### Crystals that contain hydrogen: matching a target effective hole mass

Among 11 crystals that contain hydrogen, one with an effective hole mass of 0.435 mₑ is sought. The tolerance is 0.050 mₑ. Candidates are calculated one after the other with PBEsol in ABINIT 10.8.3. The table below shows the band gap for each candidate. These values come from earlier calculations.

| candidate | structure | band gap (eV) |
|---|---|---|
| AlGa3H12 | R-3m | 0.57 |
| SrAlGeH | P3m1 | 0.50 |
| NaCuH2O2 | C2 | 1.90 |
| Li4PH | I4_1/a | 1.09 |
| Al3GaH12 | R-3m | 1.87 |
| Ca3PH3 | Pm-3m | 2.24 |
| AlH3 | R-3c | 2.33 |
| NaCuH2Se2 | C2 | 1.87 |
| Mg3SbH3 | Pm-3m | 1.35 |
| AlGaH6 | Imma | 0.99 |
| Mg3PH3 | Pm-3m | 2.19 |

Earlier results for crystals that contain hydrogen show a trend. Those with a larger band gap mostly have a larger effective hole mass. This guides the choice. The rule applies only to crystals that contain hydrogen. The opening candidate is Mg3PH3, with a result of 0.703 mₑ. The result is above the target. So a crystal with a smaller band gap comes next: NaCuH2O2, at 1.90 eV. It yields 2.767 mₑ. With NaCuH2O2, the result drifted away from the target. So the band gap is only a rough guide. The search goes on. Being above the target, this calls for a candidate with a smaller band gap. AlGa3H12, at 0.57 eV, gives 0.434 mₑ. The match is found. The search ends here, after three runs.